How the biaxial strain in the (001) plane controls the density of GaMo4Se8 (F-43m)

The question is this. At which biaxial strain in the (001) plane does the density of GaMo4Se8 (F-43m) reach 6.782 g/cm³, within 0.010 g/cm³? Calculations with PET-OMat-S in UPET will answer it. The choice of setting is limited. A run can be made at -1.6, -0.8, 0, +0.8 and +1.6 % only.

The first setting is +0.8 %. It gives 6.575 g/cm³. So far the result is too low. It is known that stretching a crystal usually lowers its density. The search therefore moves to -0.8 %. The value there is 6.708 g/cm³. The last two runs define a straight line. It meets the target at roughly -1.69 %. The closest setting available is -1.6 %, with a result of 6.780 g/cm³. That value falls within the tolerance, and the search stops here.

The runs described so far are gathered in the table below, in their original order.

| strain (%) | density (g/cm³) |
|---|---|
| 0.8 | 6.575 |
| -0.8 | 6.708 |
| -1.6 | 6.780 |